Which of the crystals of space group Pm-3m has the wanted longitudinal speed of sound

The target is a longitudinal speed of sound of 8.3 km/s, with a tolerance of 0.2 km/s. The candidates are 11 crystals of space group Pm-3m. The longitudinal speed of sound comes from PBEsol calculations in the unnamed plane-wave code, one crystal at a time.

Known values of mean atomic mass for the candidates:

```
candidate,mean atomic mass (u)
InFe3C,58.9
HfNb3CN3,63.9
Sc3InN4,38.2
Ba3GaO,99.5
CdPb3S4,107.8
ZrTa3C4,85.3
La3GaO,100.5
Cd3PbTe4,131.9
GaCu3N,54.9
Ni4N,49.8
Ti4O,41.5
```

The choice is guided by earlier results for crystals of space group Pm-3m. In these, a higher mean atomic mass mostly comes with a lower longitudinal speed of sound.

Ni4N is calculated first. It gives 6.3 km/s. Below the target. The search turns to Sc3InN4, whose mean atomic mass is 38.2 u, a lower value. Its result is 8.4 km/s. The search ends with this crystal, after two runs. Its result is within the tolerance.